Determination of the share of Mg replaced by Zn that gave MgCN2 (R-3m) the wanted electronic permittivity

Calculations with r2SCAN in the unnamed plane-wave code were run to find the share of Mg replaced by Zn that brought the electronic permittivity of MgCN2 (R-3m) to 3.2 within 0.1. The available runs covered 0, 33.3, 66.7 and 100 %, and nothing in between or beyond.

The search started at 100 %, which gave 4.5. The initial setting was at one end of the range, and the result was too high. All remaining candidates lay on one side of it. The next run used 33.3 % and gave 3.6. A linear estimate from the last two results put the target at about 4 %. The run was made at 0 %, the closest setting, and gave 3.2. The search ended at 0 %, where 3.2 met the target. It required three runs in all.